A crystal with a target density of states near the Fermi level among crystals of space group I4/mmm that contain nitrogen

I searched 11 crystals of space group I4/mmm that contain nitrogen for a density of states near the Fermi level of 0.54 states/eV per atom, with a tolerance of 0.01 states/eV per atom, calculating one candidate at a time with PBEsol in VASP 6.6.1. For each candidate, the mean nearest-neighbour distance is known from earlier calculations and is shown below.

| candidate | mean nearest-neighbour distance (Å) |
|---|---|
| Hf2VN3 | 2.1418 |
| Ti5C2N3 | 2.1142 |
| TaNb4N5 | 2.1672 |
| ZrHf2TiN4 | 2.2043 |
| BaN2 | 1.7086 |
| Hf2Ti2VN5 | 2.0739 |
| Zr2VN3 | 2.1481 |
| Ti3Mo2N5 | 2.1073 |
| Ti2VN3 | 2.0545 |
| Hf2CrCN2 | 2.1587 |
| TaV2N3 | 2.0118 |

Among crystals of space group I4/mmm that contain nitrogen, a larger mean nearest-neighbour distance has mostly gone with a lower density of states near the Fermi level in earlier results. I relied on that when picking candidates.

First I calculated Ti3Mo2N5 and got 0.51 states/eV per atom. To bring the value up, Ti2VN3 is chosen for its smaller mean nearest-neighbour distance (2.0545 Å). Result: 0.55 states/eV per atom. So this is the crystal I was looking for.